The aim of this search is to find which of 9 films that contain oxygen has an ionisation energy of 4.90 eV, within 0.10 eV. The ionisation energy is calculated for one candidate at a time with r2SCAN+D3(BJ)-ATM in the unnamed plane-wave code. The structures used here were relaxed beforehand with r2SCAN. The table below records the band gap of the candidates, taken from earlier calculations.

| candidate | crystal structure | film | band gap (eV) |
|---|---|---|---|
| LiNbO3(001) | C2/c | 14.7 Å | 3.2 |
| LaYO3(10-10) | R32 | 5.2 Å | 2.7 |
| MgZn4O5(110) | I4/mmm | 8.5 Å | 1.7 |
| ZrHf3O8(100) | Cmmm | 6.8 Å | 4.6 |
| KNa2AsO4(100) | I-42m | 8.6 Å | 3.9 |
| TiO2(11-20) | P6_222 | 9.5 Å | 3.4 |
| LiNbO2(11-20) | P6_3/mmc | 7.2 Å | 0.5 |
| ScIn2Cu3O6(010) | C2/m | 4.9 Å | 0.9 |
| AlInCu2O4(10-10) | P-3m1 | 5.3 Å | 0.9 |

The choice among the candidates draws on earlier results for films that contain oxygen, in which those with a larger band gap mostly also have a higher ionisation energy.

The search started from MgZn4O5(110), for which the calculated ionisation energy is 5.08 eV. The result lies above the target. Accordingly, AlInCu2O4(10-10) was selected, whose band gap of 0.9 eV is smaller. Its calculation yielded 4.95 eV. As this agrees with the target of 4.90 eV, the crystal in question is the one sought, found after two runs.